# Search among crystals of space group P3m1 that contain phosphorus for a target lattice thermal conductivity at 300 K

The aim was to find which of 13 crystals of space group P3m1 that contain phosphorus had a lattice thermal conductivity at 300 K of 24.4 W/(m K), within 1.0 W/(m K). The lattice thermal conductivity at 300 K was calculated for one candidate at a time with PBEsol in the unnamed plane-wave code. Each candidate's mean atomic mass was known beforehand, as listed here.

| candidate | mean atomic mass (u) |
|---|---|
| Al5GaP6 | 32.54 |
| Al6SbAs4P | 51.19 |
| AlIn5As2P4 | 72.90 |
| Al6Sb2AsP3 | 47.77 |
| Al2Ga4Sb3P3 | 65.92 |
| Al6SbP5 | 36.54 |
| In6Sb2AsP3 | 91.69 |
| B3SbAsP | 43.35 |
| In6SbAs3P2 | 91.45 |
| Ga6SbAs4P | 72.56 |
| AlGaSbP | 62.36 |
| Ga6Sb2AsP3 | 69.14 |
| In6SbAs4P | 95.11 |

The choice of the next candidate was guided by earlier results for crystals of space group P3m1 that contain phosphorus: in these, a higher mean atomic mass was mostly found together with a lower lattice thermal conductivity at 300 K. The search began with In6SbAs4P, whose lattice thermal conductivity at 300 K came out as 9.9 W/(m K). The value fell short of the target, so the search moved to a lower mean atomic mass, taking In6SbAs3P2 (91.45 u). It gave 9.1 W/(m K). Contrary to the rule of thumb, In6SbAs3P2 took the value further from the target. The mean atomic mass alone did not decide the outcome, and the search went on. Being too low, this pointed to a crystal with a lower mean atomic mass. The choice was AlIn5As2P4, with 72.90 u, and it gave 10.9 W/(m K). Since the value was too low, Al2Ga4Sb3P3 was calculated next, as its mean atomic mass of 65.92 u was lower. The result was 13.5 W/(m K). A linear estimate from the last two results placed the target near a mean atomic mass of 36.66 u. The closest remaining candidate was Al6SbP5, at 36.54 u, which gave 24.5 W/(m K). The search ended here, since this crystal was the one being looked for.